We want to know at which biaxial strain in the (001) plane the minimum direct gap of LiInO2 (I4_1/amd) comes to 2.488 eV, allowing 0.009 eV either way. PBE calculations in FLEUR will tell us. The structures used here come from an earlier relaxation with PBEsol. Keep in mind that runs exist for -2.4, -1.2, 0, +1.2 and +2.4 % only.

Starting at +1.2 %, we obtain 2.572 eV.

The result is too high, but a single run cannot tell us which way to move. A second run at +2.4 % gives 2.483 eV.

The result is within the tolerance, and the search is finished after two runs.

For exactly 2.488 eV, interpolating between the runs gives a setting of about +2.33 %.